Screening crystals of space group R-3m that contain selenium for a given mean nearest-neighbour distance

Which of these 9 crystals of space group R-3m that contain selenium has a mean nearest-neighbour distance of 2.8285 Å, within 0.0100 Å? We calculate the mean nearest-neighbour distance with PET-OMAD-S in UPET 0.3.1, one candidate at a time.

The table below lists the mean atomic mass of each candidate, which is already known.

| candidate | mean atomic mass (u) |
|---|---|
| TlSbSe2 | 121.02 |
| Pb5Se2S3 | 129.01 |
| Ge2SeS | 64.07 |
| Zn2SeS | 60.45 |
| Sn4SeS3 | 81.25 |
| Ge4SeS3 | 58.21 |
| ZnPbSe2 | 107.63 |
| Mg3ZnSe4 | 56.77 |
| Pb4SeS3 | 125.49 |

We can use what is known about crystals of space group R-3m that contain selenium. In earlier results, those with a higher mean atomic mass mostly had a larger mean nearest-neighbour distance, and we choose the next candidate accordingly.

The first candidate is Ge4SeS3, and its mean nearest-neighbour distance comes out as 2.6871 Å. The result is below the target, so the next candidate should have a higher mean atomic mass. We take Sn4SeS3, whose mean atomic mass is 81.25 u, and get 2.8846 Å. The result is above the target, so the next candidate should have a lower mean atomic mass. We take Ge2SeS, whose mean atomic mass is 64.07 u, and get 2.7046 Å. After three runs, the search ends without a match. The results so far, together with the rule that guided the search, place the wanted crystal at a mean atomic mass between 64.07 u and 81.25 u, but none of the untried candidates falls in that range. The closest result was that of Sn4SeS3, at 2.8846 Å.